## Selecting from crystals that contain gallium by Young's modulus

Among 16 crystals that contain gallium, we look for one whose Young's modulus is 150.96 GPa, allowing 10.00 GPa. Each candidate's Young's modulus is calculated in turn using PBEsol in the unnamed code.

The following table gives the volume per atom of every candidate, as found in earlier calculations.

| candidate | structure | volume per atom (Å³) |
|---|---|---|
| LaGa2N3 | P-3m1 | 12.02 |
| AlGaO3 | R-3c | 9.23 |
| AlGaInAsP2 | Cm | 22.68 |
| Ga2InAs3 | Imm2 | 24.38 |
| ScGa2Cu3O6 | C2/m | 11.44 |
| Mg2VGaP4 | I-4 | 21.79 |
| AlGaBiP | P3m1 | 25.44 |
| GaIn3Sb3N | Pmm2 | 27.29 |
| Ga4Cu2P2SeS3 | C2 | 19.40 |
| Sc4Al2GaInN8 | P2/m | 10.49 |
| Ga3As2P | P3m1 | 21.77 |
| Lu2AlGaB8 | Amm2 | 9.78 |
| Al2GaAs2P | P3m1 | 21.95 |
| Ga6Sb5P | Pmm2 | 26.99 |
| Ga2In5P7 | R3m | 23.87 |
| LaYGa2O6 | P4/mmm | 11.21 |

For crystals that contain gallium, earlier results indicate that the volume per atom and the Young's modulus mostly move in opposite directions, with a larger volume per atom going with a lower Young's modulus. We let this guide the search.

The first candidate is Ga3As2P, whose Young's modulus comes out at 114.87 GPa. Since the result is below the target, we turn to a crystal with a smaller volume per atom, namely Ga4Cu2P2SeS3 (19.40 Å³). It gives 103.48 GPa. Contrary to the rule of thumb, Ga4Cu2P2SeS3 takes us further from the target. The volume per atom evidently does not decide everything, and we go on from here. Since the result is below the target, we turn to a crystal with a smaller volume per atom, namely LaGa2N3 (12.02 Å³). It gives 104.94 GPa. As this falls short, the next choice is AlGaO3, whose volume per atom of 9.23 Å³ is smaller, and its result is 264.17 GPa. A linear estimate based on the last two results gives a volume per atom of about 11.21 Å³, and LaYGa2O6, with 11.21 Å³, is closest among the remaining candidates. Its result is 272.35 GPa. The result for LaYGa2O6 does not follow the expected trend and lies further from the target. So the volume per atom is not all that counts, and the search goes on. Since the result is above the target, we turn to a crystal with a larger volume per atom, namely ScGa2Cu3O6 (11.44 Å³). It gives 144.90 GPa. This crystal satisfies the target of 150.96 GPa, which ends the search.